At which strain along [0001] under uniaxial stress does CoPdO2 (R-3m) have a uniaxial stress of -11.7 GPa, within 1.0 GPa? To find out, we run HSE06 calculations in the unnamed plane-wave code at several settings. Here the available settings are -2, -1, +1 and +2 %, and results exist for no others.

We begin at -1 % and obtain -5.9 GPa.

The result up to now is too high. It is known that more stretching needs more tensile stress, so the setting should be changed in that sense, and we therefore try -2 %, obtaining -12.0 GPa.

Since this lies within the tolerance of the target value, we stop here, having made two runs in total.